Using VASP 6.6.1 with r2SCAN, I determine which of 10 crystals of four elements has a formation energy of -1.816 eV/atom, to within 0.060 eV/atom, by calculating one candidate after another. Known values of the volume per atom, from earlier calculations, for each candidate:

| candidate | volume per atom (Å³) |
|---|---|
| ScInB2S6 (R-3) | 19.429 |
| YSc2AlN4 (R-3m) | 11.435 |
| Mg2CdGeO4 (Cm) | 12.640 |
| Na2SrSiS4 (I-42m) | 23.371 |
| ScIn2BN4 (P3m1) | 13.123 |
| KGaTeO (Pmm2) | 25.698 |
| Zn4TeSe2S (Pm) | 23.305 |
| ScTaPb2O6 (P4/mmm) | 13.488 |
| Sn2Pb3Te4Se (R3m) | 32.724 |
| Hg5PbSe3S3 (Cm) | 29.006 |

For crystals of four elements, earlier results show the volume per atom and the formation energy mostly rising together: a larger volume per atom, a higher formation energy. I choose the candidates with this in mind.

My first calculation is for ScIn2BN4. It gives -0.419 eV/atom. The value is above the target. I move to YSc2AlN4, whose volume per atom is smaller (11.435 Å³), and obtain -1.846 eV/atom. That matches the target of -1.816 eV/atom within the tolerance, and I stop after two runs.